**Setting the density of KNaSe (half-Heusler) through the share of K replaced by Cs**

Target: a density of 2.74 g/cm³ for KNaSe (half-Heusler), within 0.04 g/cm³. The setting varied is share of K replaced by Cs, and each run is carried out with r2SCAN in the unnamed code. The workflow supports runs at the following settings only: 0, 25, 50, 75 and 100 %.

The first run, at 50 %, gives 2.87 g/cm³.

Too high. A single run cannot indicate the direction of change, so we try 25 % next, which gives 2.65 g/cm³. No setting meets the tolerance. The target of 2.74 g/cm³ lies between the results for the neighbouring settings 25 % and 50 %, but neither is close enough. The nearer is 25 %, at 2.65 g/cm³. A straight line between the two results reaches the target at about 35 %.